For ZnO (wurtzite), the lattice parameter a depends on the share of Zn replaced by Al. This search finds the share of Zn replaced by Al that gives a lattice parameter a of 3.2287 Å, within 0.0007 Å. The calculations are done with r2SCAN in GPAW. The available settings are limited to 0, 5.56, 12.5 and 25 %.

The search starts at 25 %. The result is 3.1343 Å.

The first run used the setting at one end of the range, and its value is too low. Only settings on one side of it remain. The next run uses 12.5 %. It gives 3.2239 Å.

The last step went in the right direction but not far enough. The next run goes further, to 5.56 %. It gives 3.2271 Å.

The last two results define a straight line. This line meets the target at about 2.1 %. The next run uses the nearest setting, 0 %, and gives 3.2304 Å.

The target of 3.2287 Å lies between the results for 0 % and 5.56 %. These two settings are neighbours in the available range. Neither result is within the tolerance. The closest is 5.56 %, with 3.2271 Å. A straight line between the two results reaches the target at about 2.9 %.